**On the pressure required for a prescribed density of TaC (rock salt)**

For TaC (rock salt), the pressure is sought at which the density comes to 14.774 g/cm³, with a tolerance of 0.030 g/cm³. The runs are r2SCAN calculations performed in the unnamed plane-wave code. The set of settings at which runs are possible is limited to 0, 4, 8, 12 and 16 GPa.

The initial run is made at 0 GPa and yields 14.425 g/cm³.

The current value is too low. It is known that pressure raises the density. The search therefore moves to 8 GPa, which yields 14.756 g/cm³.

This value meets the target of 14.774 g/cm³ within the tolerance, and no further run is needed.